Which of 8 crystals of space group Cmmm that contain selenium has a maximum zone-centre phonon frequency without LO shift of 143.1 cm⁻¹, within 10.0 cm⁻¹? The maximum zone-centre phonon frequency without LO shift is calculated with SevenNet-0 in SevenNet, one candidate at a time.

Each candidate's mean atomic mass is known beforehand and given in the table.

\begin{tabular}{lr}
\hline
candidate & mean atomic mass (u) \\
\hline
NbSeO & 63 \\
TiGeSe4 & 73 \\
CdSn2Pb3Se6 & 120 \\
Na2YSe2F & 52 \\
GePbSe4 & 99 \\
TaSeO & 92 \\
Ge3SnSe4 & 82 \\
Mg3ZnSe4 & 57 \\
\hline
\end{tabular}

For crystals of space group Cmmm that contain selenium, previous results indicate that the maximum zone-centre phonon frequency without LO shift is mostly lower where the mean atomic mass is higher. Candidates are chosen accordingly.

Starting with NbSeO, the result is 466.2 cm⁻¹.

Since the result is too high, CdSn2Pb3Se6 is chosen next for its higher mean atomic mass of 120 u. The result is 135.8 cm⁻¹.

This crystal fulfils the requirement. No further candidates are examined.